## Finding the biaxial strain in the (0001) plane that gives Ga3InS4 (P3m1) a chosen mean nearest-neighbour distance

Aim of this experiment: find the biaxial strain in the (0001) plane that brings the mean nearest-neighbour distance of Ga3InS4 (P3m1) to 2.4012 Å (tolerance 0.0020 Å). Method: r2SCAN+rVV10, as implemented in VASP. No settings other than -1, 0, +1 and +2 % can be used for a run.

At -1 %, the first calculation gives 2.3702 Å. Known from physics: stretching a crystal usually moves its atoms apart. With the current value too low, the search moves to +1 % and obtains 2.3903 Å. A straight line through the two latest points gives about +2.1 %. We run the nearest available setting, +2 %, and get 2.4007 Å. Since this value is within the tolerance, we stop here, after three runs.